Which of 11 crystals that contain gallium has an effective electron mass of 0.433 mₑ, within 0.010 mₑ? We calculate the effective electron mass one candidate at a time with PBEsol in ABINIT 10.8.3.

Here is the band gap of each candidate, taken from earlier calculations.

```
candidate          band gap (eV)
Sc2AlGaS6 (R3)               1.5
Ga2S3 (R-3c)                 0.5
GaInB2N4 (Pm)                0.7
ScGaO3 (C2/m)                3.5
AlGa3S6 (R3)                 1.1
Y3GaN4 (Pm)                  1.2
AlGa2N3 (P6_3mc)             2.5
Al2GaInO6 (P-3m1)            2.6
YGa5N6 (P-3m1)               0.5
AlGaIn2S6 (P-6m2)            0.3
Zn2GaIn3O8 (R-3m)            1.4
```

Earlier results for crystals that contain gallium show that a larger band gap mostly goes with a larger effective electron mass. This guides the choice.

1. We calculate AlGa3S6 first and get 0.113 mₑ.
2. Below target. AlGa2N3 has a larger band gap, 2.5 eV, and gives 0.214 mₑ.
3. This is too low, so we pick a crystal with a larger band gap: ScGaO3, at 3.5 eV. It gives 0.437 mₑ.

This is the crystal we wanted. We stop here.